The goal is a density of 3.94 g/cm³ for Si2Sn (P3m1), within 0.01 g/cm³. We vary the biaxial strain in the (0001) plane and calculate each setting with PBE in GPAW 26.7.0. The workflow accepts only -3.6, -2.4, -1.2 and 0 % as settings, so the answer has to come from this list.

We start at 0 % and get 3.87 g/cm³.

The current value is too low. Physics tells us that stretching a crystal usually lowers its density. On that basis we pick −2.4 % next and get 4.01 g/cm³.

Fitting a straight line to the last two runs puts the target near −1.2 %. We take −1.2 %, the closest setting, which yields 3.94 g/cm³.

This meets the target of 3.94 g/cm³ within the tolerance, which ends the search after three runs.

The table below lists every run described above, in the order we made them.

| strain (%) | density (g/cm³) |
|---|---|
| 0 | 3.87 |
| −2.4 | 4.01 |
| −1.2 | 3.94 |